This section follows a search through 9 crystals with the spinel structure for a formation energy of -1.30 eV/atom, with a tolerance of 0.05 eV/atom, where each candidate was calculated in turn with SevenNet-0 in SevenNet.

Earlier calculations give the volume per atom of every candidate, and these values are collected in the following table.

| candidate | volume per atom (Å³) |
|---|---|
| Cr2CuS4 | 17.08 |
| MgRh2O4 | 11.60 |
| Ni2CuS4 | 15.52 |
| In2CdO4 | 14.50 |
| Ga2CdO4 | 11.94 |
| CuIr2S4 | 17.54 |
| LiMn2S4 | 17.07 |
| CdAl2O4 | 10.86 |
| Cr2CdS4 | 19.68 |

Since earlier results for crystals with the spinel structure mostly pair a larger volume per atom with a higher formation energy, candidates were chosen with this in mind.

For Ni2CuS4, the first candidate, the calculated formation energy is -0.30 eV/atom. Being too high, the result leads to MgRh2O4, a candidate with a smaller volume per atom of 11.60 Å³. Its calculation gives -1.29 eV/atom. This is the crystal the search was looking for, so no further candidates were examined.